Which of 9 crystals of space group Pm has a minimum direct gap of 0.362 eV, within 0.040 eV? We calculate the minimum direct gap one candidate at a time with LDA in SIESTA 5.4.2. All calculations start from structures relaxed earlier with rVV10. The table below gives the known mean atomic mass of each candidate.

```
candidate    mean atomic mass (u)
Bi4Se3S3                      117
WMo3Se12                       89
WMo3O12                        41
Ge3SnTe2Se2                    94
Sn4TeSeS2                      93
CdSn5O6                        67
SnPb3Te2Se2                   144
WMo3S12                        54
CdSn5S6                        75
```

Earlier results for crystals of space group Pm show that those with a higher mean atomic mass mostly have a smaller minimum direct gap. We use this to guide the choice.

First up is CdSn5S6. Its minimum direct gap is 0.757 eV. Too high. We move to Sn4TeSeS2, whose mean atomic mass is higher at 93 u, and get 0.776 eV. This time the rule of thumb fails: Sn4TeSeS2 takes us further from the target, which shows that the mean atomic mass alone does not decide the outcome. We continue. Since the result is above the target, we pick a crystal with a higher mean atomic mass, namely Bi4Se3S3 (117 u). It gives 1.044 eV. The rule of thumb does not hold for Bi4Se3S3, whose result moved away from the target. Other factors besides the mean atomic mass matter, so we carry on. We need to come down, so we try a higher mean atomic mass: SnPb3Te2Se2 at 144 u, which gives 0.360 eV. That lies close enough to 0.362 eV, so this is the crystal the search was meant to find.